The pressure at which the lattice parameter a of AlAs (zinc blende) reaches 5.625 Å, within 0.009 Å, was determined by calculations with PBE+rVV10L in VASP 6.6.1. The answer has to be looked for among 0, 2, 4 and 8 GPa, since runs are possible at these settings only.

First, a run at 0 GPa was made, giving 5.716 Å.

It is known that pressure usually shortens the lattice parameters. With the current value too high, the search was therefore moved to 2 GPa, where 5.665 Å was found.

From a straight line through the last two runs, the target is expected at about 3.6 GPa. The closest available setting is 4 GPa, and it gave 5.619 Å.

The target of 5.625 Å is met within the tolerance, so no further runs were needed.